For AlBN2 (P-4m2), the biaxial strain in the (001) plane is sought at which its Young's modulus comes to 426.23 GPa, within 3.00 GPa, by means of PBEsol calculations performed with Quantum ESPRESSO 7.5. Calculations are available only at 0, +1.5, +3 and +4.5 %, so the answer can be given only in terms of these settings.

The first run, at 0 %, gives 437.58 GPa. With the first run at one end of the range producing a value that was too high, only settings lying on one side were left to examine. Of these, +3 % came next, and the result was 406.98 GPa. Drawing a straight line through the two most recent runs places the target at roughly +1.1 %, so the next run is made at the nearest available setting, +1.5 %, and gives 424.65 GPa. The search concludes at +1.5 % with a value of 424.65 GPa, meeting the target of 426.23 GPa after three runs.